The question is which strain along [0001] under uniaxial stress gives BaTiO3 (R3m) a minimum direct gap of 2.710 eV, to within 0.030 eV. I answered it with r2SCAN calculations in Quantum ESPRESSO. All structures had been relaxed with PBEsol before these runs. Runs are only available at -3, -1.5, 0, +1.5 and +3 %.

First run at -1.5 %, result 2.933 eV. That is too high, and one run doesn't tell which way to go, so I tried +1.5 %: 3.208 eV. A straight line through the last two runs reaches the target at about -3.9 %. The nearest available setting is -3 %, which gives 2.703 eV. That is within the tolerance, so the search stops here.

The table lists every run from above in the order it was made.

```
strain (%)  minimum direct gap (eV)
-1.5                          2.933
1.5                           3.208
-3                            2.703
```